# Crystals with the Heusler structure with a given Fermi velocity

Among 14 crystals with the Heusler structure, one with a Fermi velocity of 3.543 ×10⁵ m/s within 0.300 ×10⁵ m/s is sought. LDA calculations in GPAW treat one candidate at a time.

Earlier calculations provide the volume per atom for all candidates, as shown here.

```
candidate  volume per atom (Å³)
Li2AgPd                   13.09
HfZnCu2                   13.62
LiCo2Ge                   10.32
MnAlPd2                   13.72
Ga2CuIr                   13.29
Li2AuAs                   14.18
VBeFe2                     9.74
Ti2CuMo                   14.10
TiZnCu2                   12.40
ZrAlCu2                   14.27
MnInPd2                   15.13
MnGaCo2                   10.91
YAu2Sn                    20.22
ScAlPd2                   15.24
```

Within crystals with the Heusler structure, earlier data link a larger volume per atom with a higher Fermi velocity in most cases. This guides the choice, and the rule is not applied beyond crystals with the Heusler structure. The first candidate is YAu2Sn, with a Fermi velocity of 10.633 ×10⁵ m/s. Too high: the search moves to a smaller volume per atom, choosing Ga2CuIr (13.29 Å³). The result is 7.915 ×10⁵ m/s. The next candidate, VBeFe2, has a smaller volume per atom of 9.74 Å³ and gives 2.384 ×10⁵ m/s. By linear estimate from the last two results, the target lies near a volume per atom of 10.48 Å³. The closest remaining candidate, LiCo2Ge at 10.32 Å³, gives 3.559 ×10⁵ m/s. The search stops here, since this crystal meets the target. Total: four runs.